The formation energy of 10 crystals that contain iodine is calculated one candidate at a time, with PET-OMat-S+D3(BJ) in UPET, until one reaches -0.5886 eV/atom within 0.0400 eV/atom. Earlier calculations give the mean nearest-neighbour distance for each candidate, as follows.

| candidate | structure | mean nearest-neighbour distance (Å) |
|---|---|---|
| Rb2SnPbI6 | P4/mmm | 3.3579 |
| Hg3AsSe3SI | P6_3mc | 2.5467 |
| KSnI3 | cubic perovskite | 3.3349 |
| VI2Cl2 | Cmmm | 2.4296 |
| H2C9S2I2N2 | P-1 | 1.4262 |
| BiSbI6 | R-3 | 3.0394 |
| MgSn2I6 | P-31m | 2.9806 |
| Li6HS2I | C2 | 2.1569 |
| BiSbS2I2 | Pmn2_1 | 2.7740 |
| NaI | rock salt | 3.1830 |

Within crystals that contain iodine, earlier results show mean nearest-neighbour distance and formation energy mostly moving in opposite directions, a larger mean nearest-neighbour distance with a lower formation energy. This guides the search. The first candidate is KSnI3, with a formation energy of -1.1013 eV/atom. The result lies below the target, so BiSbS2I2 is tried next, as its mean nearest-neighbour distance is smaller (2.7740 Å). It gives -0.5908 eV/atom. This meets the target within the tolerance, so the search ends here with this crystal.